Using PBE+D3(BJ) in CP2K 2026.2, the density of states near the Fermi level is calculated for candidates from a set of 13 crystals of space group P-6m2, one after another, until one reaches 0.68 states/eV per atom within 0.02 states/eV per atom. Structural relaxation was done separately, with PBEsol, before the properties were calculated.

Each candidate's mean atomic mass is known beforehand and appears in the following table.

```
candidate	mean atomic mass (u)
Ag3Sb	111.34
BiSbS4	76.50
InAlSb2	96.33
LaGaIn	107.82
Na4SrCS	31.95
SrAg4CS	80.45
LiMg7	22.13
BiSbSe4	107.77
AlInAs2	72.91
BiSbTe4	140.19
Mg4CuAs3	48.19
Cd4CuAs3	92.24
CuSn4As3	95.39
```

Earlier results for crystals of space group P-6m2 indicate that the mean atomic mass and the density of states near the Fermi level mostly rise together. Candidates with a higher mean atomic mass are therefore expected to have a higher density of states near the Fermi level. For the first candidate, Na4SrCS, the calculated density of states near the Fermi level is 0.18 states/eV per atom. This is too low, so the next candidate should have a higher mean atomic mass: Ag3Sb, with 111.34 u. It gives 0.34 states/eV per atom. The value falls short of the target. The next choice is BiSbTe4, which has a higher mean atomic mass of 140.19 u, and the calculation gives 0.68 states/eV per atom. Since this result is within the tolerance of the target value, the search among the candidates is complete.